**Which value of the biaxial strain in the (001) plane gives Ba2CuO3 (Immm) the required volume per atom**

Here is a search problem. For Ba2CuO3 (Immm), at which biaxial strain in the (001) plane does the volume per atom come to 16.58 Å³ within 0.03 Å³? The runs use PET-OMAD-S in UPET. The available settings are limited to -2.4, -1.6, -0.8 and 0 %.

The first run, at −2.4 %, gives 16.20 Å³. With the result too low, we use a piece of physics: stretching a crystal usually gives it more volume. That puts the next setting at −1.6 %, and the calculation gives 16.36 Å³. A linear estimate from the last two runs puts the target at roughly −0.50 %. The nearest setting we can use is −0.8 %, which gives 16.52 Å³. Still short of the target after a step in the right direction. We try 0 %, further on, and get 16.69 Å³. Here the search runs out of settings. Between the neighbours −0.8 % and 0 % the result passes through 16.58 Å³, but neither lands within the tolerance. We report −0.8 % as the closest, with 16.52 Å³, and note that a straight line between the two results meets the target at about −0.52 %.